### Matching a desired transverse speed of sound across crystals of space group C2/m

To find a crystal among 9 crystals of space group C2/m with a transverse speed of sound of 3.184 km/s (within 0.060 km/s), candidates were calculated one after another at the PET-OMat-S level using UPET.

The mean nearest-neighbour distance of each candidate is known from earlier calculations and is listed in the following table.

| candidate | mean nearest-neighbour distance (Å) |
|---|---|
| Na2HfCoO4 | 2.18 |
| Sr2CaMgCu4As4 | 2.64 |
| V3CN2 | 2.04 |
| TaW2Mo | 2.77 |
| Rh2Ru5 | 2.67 |
| Al5Ni | 2.66 |
| MnSb4 | 2.60 |
| AlIn4N5 | 2.23 |
| Pb7Te2S5 | 3.01 |

Among crystals of space group C2/m, a larger mean nearest-neighbour distance has mostly gone with a lower transverse speed of sound in earlier results, and the choice of candidates is guided by this.

We began with MnSb4, whose transverse speed of sound comes out as 2.133 km/s. With the result below the target, we turned to Na2HfCoO4, whose mean nearest-neighbour distance of 2.18 Å is smaller, and found 3.143 km/s. The search therefore ends with this crystal, which is the one that was sought.